**Choosing the pressure for a desired volume per atom in TiMnO3 (R3c)**

At which pressure does the volume per atom of TiMnO3 (R3c) come to 10.457 Å³, within 0.020 Å³? This is determined here with r2SCAN calculations carried out in VASP. It should be kept in mind that the runs are restricted to the settings 0, 2, 4 and 8 GPa.

The initial run is made at 0 GPa and gives 10.678 Å³. Pressure lowers the volume per atom, as is known from physics. With the current value too high, this fixes the side on which the next setting lies, and 2 GPa was therefore run. Its result was 10.560 Å³.

A linear estimate from the last two points puts the target at roughly 3.7 GPa. The next run is therefore made at 4 GPa, the nearest available setting, and gives 10.451 Å³. With this result the target of 10.457 Å³ is met within the tolerance, and the search ends.